Question: at which thickness of a film with (110) faces does the mean nearest-neighbour distance of BAs (zinc blende) reach 2.0440 Å, within 0.0010 Å? Calculations with PBEsol in GPAW are used to answer it. The available settings are restricted to 6.8, 10.1, 13.5 and 16.9 Å.

Starting point: 6.8 Å, with a result of 2.0230 Å. Because the starting setting lies at the edge of the range and its result is too low, the remaining settings all lie on one side. Of these, 10.1 Å is run next and yields 2.0367 Å. The direction was right, the step too short. A run at 13.5 Å gives 2.0444 Å. This meets the target of 2.0440 Å within the tolerance, and the search is complete after three runs.